Tuning the band gap of KNbO3 (P4mm) by shear strain between [110] and [001]

At which shear strain between [110] and [001] does the band gap of KNbO3 (P4mm) come to 4.456 eV? The answer is found by calculations with r2SCAN0 in VASP. A deviation of up to 0.010 eV is accepted. The crystal structures were relaxed beforehand with HSE06. Only the settings 0, +1.8, +3.6 and +5.4 % are available for runs.

The search starts at 0 %. The result is 4.009 eV.

An extreme setting was used first. Its result is too low. This leaves the settings on one side only. The workflow selects +1.8 % from them and obtains 4.390 eV.

More change in the same direction is needed. The next run uses +3.6 %. It yields 4.429 eV.

A straight line through the last two runs reaches the target at about +4.8 %. The nearest available setting is +5.4 %. The run at +5.4 % gives 4.461 eV.

The result matches the target of 4.456 eV within the tolerance. No further runs are needed.